## Finding the biaxial strain in the (001) plane that gives Y2Mn2O7 (Fd-3m) its desired mean nearest-neighbour distance

The aim here is to find the biaxial strain in the (001) plane at which Y2Mn2O7 (Fd-3m) attains a mean nearest-neighbour distance of 1.9734 Å, to within 0.0010 Å. The answer comes from calculations with PBEsol, run in VASP 6.6.1. Calculations are available only at the following settings: -1.5, -0.75, 0, +0.75 and +1.5 %.

An initial run is made at 0 %, and it gives 1.9672 Å. It is well established that stretching a crystal usually moves its atoms apart. As the current result was too low, the setting +0.75 % was the sensible next choice, and it returned 1.9727 Å. The result falls within the tolerance, which concludes the search.